# The electron affinity of films that contain selenium and the choice of a candidate

Calculations with PBE in VASP 6.6.1 are made for one candidate after another, to find which of 10 films that contain selenium has an electron affinity of 4.018 eV within 0.020 eV. Earlier calculations give the band gap of each candidate, listed below.

```
candidate          crystal structure   film  band gap (eV)
LiInSe2(010)                  Pna2_1  8.6 Å           1.86
InCuSeS(010)                      Cc  4.1 Å           1.33
Mg5Se2S3(11-20)                  R3m  6.2 Å           2.86
Mg4CdSe5(11-20)                  R3m  6.4 Å           2.30
Te5Se(100)                        C2  5.8 Å           0.23
Cd2Hg2SeS3(11-20)               P3m1  4.3 Å           1.79
Zn2Hg3Te4Se(010)                  Cm  4.5 Å           1.54
ZnCdSe2(11-20)                   R3m  8.4 Å           1.54
Sn4PbSe5(100)                 I4/mmm  8.6 Å           0.83
Pb5Se2S3(100)                   Imm2  6.4 Å           0.72
```

Within films that contain selenium, earlier data show that crystals with a larger band gap mostly have a smaller electron affinity. This is used to direct the search. For the first candidate, Mg4CdSe5(11-20), the electron affinity is found to be 3.603 eV. Since the result is too low, Cd2Hg2SeS3(11-20) is chosen next for its smaller band gap of 1.79 eV. The result is 4.024 eV. This matches the target of 4.018 eV within the tolerance, so the search is complete.